Finding the strain along [111] under uniaxial stress that gives Mg2Si (antifluorite) the wanted uniaxial stress

The target is a uniaxial stress of -0.8 GPa for Mg2Si (antifluorite), within 0.2 GPa, and the setting to be found is the strain along [111] under uniaxial stress. All runs use PBEsol in VASP. Only the settings -1.6, -0.8, +0.8 and +1.6 % can be used for the calculations.

At +1.6 %, the first calculation gives 1.7 GPa.

So far the result is too high. It is known that more stretching needs more tensile stress, and this points to -0.8 % as the next setting. That run gives -0.9 GPa. That result is close enough to -0.8 GPa, and the search stops.